The task is to find the strain along [001] under uniaxial stress at which GaAlAs2 (P-4m2) has a band gap of 1.42 eV, within 0.01 eV. Calculations with r2SCAN in VASP 6.6.1 provide the answer. For this task, you pick your runs from -0.8, 0, +0.8 and +1.6 % and from nothing else.

The search begins at -0.8 %, which gives 1.47 eV. The first value is too high, and the setting behind it already lies at the edge of the range. The remaining candidates all lie on one side, and 0 % comes next. It yields 1.46 eV. The result approaches the target without reaching it, so +0.8 % comes next and gives 1.42 eV. That meets the target within the tolerance. The search ends here, after three runs.